### Locating the strain along [100] under uniaxial stress that yields a desired volume per atom for ZnCdF4 (Cmmm)

We determine the strain along [100] under uniaxial stress at which ZnCdF4 (Cmmm) attains a volume per atom of 13.19 Å³ to within 0.01 Å³, using AM05 in SIESTA 5.4.2. The accessible settings are restricted to -3, -2, -1 and 0 %.

A first calculation at 0 % returns 13.24 Å³. The value obtained so far is too high. It is known that stretching a crystal usually gives it more volume, so the search moves to −1 % and obtains 13.19 Å³. This value falls inside the tolerance, which concludes the search.